# Screening films with (001) faces for a target ionisation energy

This search goes through 13 films with (001) faces to find one with an ionisation energy of 6.58 eV within 0.10 eV. The calculations use PBEsol in GPAW 26.7.0, one crystal at a time.

For each candidate, the band gap is already known from previous calculations. The values are:

<table>
<tr><th>candidate</th><th>crystal structure</th><th>film</th><th>band gap (eV)</th></tr>
<tr><td>SnO2(001)</td><td>rutile</td><td>9.6 Å</td><td>0.619</td></tr>
<tr><td>MgZnO2(001)</td><td>I4_1/amd</td><td>8.5 Å</td><td>1.370</td></tr>
<tr><td>Ca2MgO3(001)</td><td>–</td><td>14 Å, Mg at the surface</td><td>2.898</td></tr>
<tr><td>Si3Ge(001)</td><td>P2/m</td><td>13.4 Å, H-capped</td><td>0.561</td></tr>
<tr><td>Na3Ag2Cl5(001)</td><td>–</td><td>14 Å, Ag at the surface</td><td>1.613</td></tr>
<tr><td>WPbO4(001)</td><td>I4_1/a</td><td>8.9 Å</td><td>2.899</td></tr>
<tr><td>RbSO2F(001)</td><td>P2_1/m</td><td>20.4 Å</td><td>4.007</td></tr>
<tr><td>AgO(001)</td><td>I4_1/a</td><td>11.5 Å</td><td>0.265</td></tr>
<tr><td>HfTiO4(001)</td><td>P2_1</td><td>10.1 Å</td><td>2.681</td></tr>
<tr><td>PbF2(001)</td><td>P2_12_12_1</td><td>4.0 Å</td><td>4.947</td></tr>
<tr><td>BaS2(001)</td><td>Cmcm</td><td>6.0 Å</td><td>1.155</td></tr>
<tr><td>KBrO4(001)</td><td>I4_1/a</td><td>6.5 Å</td><td>3.304</td></tr>
<tr><td>GeTe(001)</td><td>rock salt</td><td>4.3 Å</td><td>0.341</td></tr>
</table>

Among films with (001) faces, a larger band gap has mostly gone together with a higher ionisation energy in earlier results. The search uses this as a guide.

The first candidate is Na3Ag2Cl5(001), and its ionisation energy comes out as 5.82 eV. Since the value is too low, the next candidate is HfTiO4(001), with a larger band gap of 2.681 eV. Its result is 4.49 eV. The result for HfTiO4(001) moved away from the target, against the rule of thumb. The band gap is evidently not all that counts, and the search continues. Since the value is too low, the next candidate is PbF2(001), with a larger band gap of 4.947 eV. Its result is 6.58 eV. This is the crystal that was looked for, so the search ends here.